This search concerned the strain along [1-100] under uniaxial stress needed for Mg3Zn3Cd2O8 (P3m1) to reach a volume per atom of 13.395 Å³, within 0.010 Å³. The volume per atom was calculated with PBE, using GPAW 26.7.0. The calculations were restricted to the settings -3, -1.5, 0, +1.5 and +3 %, and no other values were accessible.

The search began at 0 %, which gave 13.325 Å³.

The result up to this point had been too low. As stretching a crystal usually gives it more volume, +1.5 % lay on the side that should correct this, and it gave 13.389 Å³.

Since this fell within the tolerance, the search stopped after two runs.